# Tuning the minimum direct gap of ZrSiC2 (R3m) by biaxial strain in the (0001) plane

At which biaxial strain in the (0001) plane does the minimum direct gap of ZrSiC2 (R3m) equal 1.024 eV, within 0.008 eV? PBEsol calculations in VASP are used to answer this. Runs are available at 0, +1.2, +2.4 and +3.6 % and at no intermediate or further settings.

Starting at 0 %, the calculated value is 0.971 eV. With the first run at the edge of the range giving too low a value, the search could only move in one direction. +1.2 % was therefore used next and gave 1.021 eV. Since this is close enough to 1.024 eV, the search is complete.